Problem: which of 10 crystals that contain hydrogen has a volume per atom of 23.818 Å³, within 0.600 Å³? We calculate the volume per atom one candidate at a time, with PBE+D3 in CP2K.

The mean atomic mass of each candidate is already known. It is listed below.

| candidate | structure | mean atomic mass (u) |
|---|---|---|
| K4HBr3 | P4/mmm | 50 |
| AsHS3 | R-3 | 34 |
| AlHO2 | Cmc2_1 | 15 |
| K4HF3 | P4/mmm | 27 |
| AsHSe3 | R-3 | 63 |
| SrAlSiH | P3m1 | 36 |
| LiP2HO6 | R32 | 17 |
| AsHO3 | R-3 | 25 |
| CaH2 | fluorite | 14 |
| Na5PH2 | P4/mmm | 18 |

Earlier results for crystals that contain hydrogen show a trend. Those with a higher mean atomic mass mostly have a larger volume per atom. We use this to guide the choice. The search begins with AsHS3, which gives 16.862 Å³. The last result lies below the target. We pick K4HBr3, since its mean atomic mass of 50 u is higher. Its result is 34.703 Å³. From the last two points, a straight line predicts a mean atomic mass of roughly 40 u. The nearest remaining crystal is SrAlSiH, with 36 u. It yields 18.779 Å³. Consider the range that the search rule and the earlier results allow. The wanted mean atomic mass lies between 36 u and 50 u. We check the untried candidates against this range. None of them falls inside it. The best result remains 18.779 Å³, obtained for SrAlSiH.